## Which of the crystals that contain silver has the wanted elastic constant C13

I looked for a crystal among 9 crystals that contain silver whose elastic constant C13 is 94 GPa, allowing 4 GPa either way, using PET-OMat-S in UPET 0.3.1 on one candidate at a time. From earlier calculations I already have the formation energy for every candidate, listed below.

| candidate | structure | formation energy (eV/atom) |
|---|---|---|
| Li4InAgSn2 | R-3m | −0.3246 |
| ZnAg2SiSe4 | I-4 | −0.3900 |
| NaYInAg | P4mm | −0.2226 |
| Ti3Ag5 | P4/mmm | 0.0677 |
| InCuAgPd | P3m1 | −0.0025 |
| Co2NiAg | P4mm | 0.1927 |
| In3Ag5Au4 | P3m1 | −0.1143 |
| SrAg4SbP | R3m | −0.2757 |
| CuAgIrRu | P4mm | 0.1575 |

I rely on a trend seen in earlier results for crystals that contain silver: those with a higher formation energy mostly have a higher elastic constant C13.

For Li4InAgSn2, the first candidate, I get 14 GPa.

That is too low, so I take a crystal with a higher formation energy: Ti3Ag5, with 0.0677 eV/atom. It gives 92 GPa.

So this is the one, found after two runs.